## Crystals of space group R3m that contain chlorine: selection by band gap

Among 9 crystals of space group R3m that contain chlorine, a crystal with a band gap of 2.53 eV, to within 0.20 eV, was sought. Candidates were calculated one after another with PBE+D3, using SIESTA 5.4.2.

Previously calculated values of the volume per atom for the candidates were as follows.

```
candidate    volume per atom (Å³)
Mg2PCl                       25.3
NaLiICl                      24.9
NaAgBrCl                     23.8
Mg2AsCl                      26.0
KClO3                        15.9
KLiICl                       29.6
KNaLi2I2Cl2                  27.1
RbClO3                       17.2
CsClO3                       19.2
```

Among crystals of space group R3m that contain chlorine, a larger volume per atom had been found mostly to go with a smaller band gap in earlier results. The search made use of this trend. The first candidate was CsClO3, whose band gap came out as 4.82 eV. As the value exceeded the target, the next candidate was Mg2PCl, whose volume per atom was larger at 25.3 Å³. The result was 0.28 eV. A straight line through the last two results put the target at a volume per atom of about 22.3 Å³. Of the candidates left, NaAgBrCl came nearest, at 23.8 Å³, and it gave 2.47 eV. The value agreed with the target of 2.53 eV, so this crystal was taken as the one sought.